The pressure at which the change in volume per atom of CoGe (P2_13) reaches −1.185 %, within 0.100 %, was sought by calculations at the WC level with SIESTA. Only the settings 2, 4, 6 and 8 GPa can be used for the runs.

At 6 GPa, a value of −2.857 % was obtained in the first run. The first value lies below the target. To establish which way to proceed, a second run was carried out at 4 GPa. The result was −2.025 %.

According to a straight line through the last two runs, the target lies at about 2.0 GPa. The closest setting available, 2 GPa, gave −1.158 %. The tolerance is met, and the search is concluded with three runs in total.